The aim here is to find the biaxial strain in the (010) plane at which the mean nearest-neighbour distance of CuAg2Sn (P2_1/m) reaches 2.764 Å, within 0.001 Å. The calculations use MACE-MPA-0 in MACE. Calculations were possible only at -2.25, -1.5, -0.75 and 0 %.

The first run, at 0 %, gives 2.771 Å.

The value so far is too high. Since stretching a crystal usually moves its atoms apart, the next setting should lie on the side that corrects this, so we try −1.5 %, which gives 2.764 Å.

That is close enough to the target of 2.764 Å, and the search stops after two runs.